**Finding the pressure at which TiRuS4 (Cmmm) reaches a target lattice parameter c**

We want the pressure at which TiRuS4 (Cmmm) has a lattice parameter c of 3.5051 Å. A tolerance of 0.0030 Å is allowed. The runs use PET-OMat-S in UPET 0.3.1. The available settings are 0, 2.5, 5, 7.5 and 10 GPa. No other values can be run.

The first run is at 0 GPa. It gives 3.5555 Å.

We try 5 GPa next, because the value is too high and pressure usually shortens the lattice parameters. The run gives 3.5162 Å.

The linear estimate from the last two runs is about 6.4 GPa. We take 7.5 GPa, the closest available setting. The result is 3.5054 Å.

This meets the target of 3.5051 Å. The search took three runs.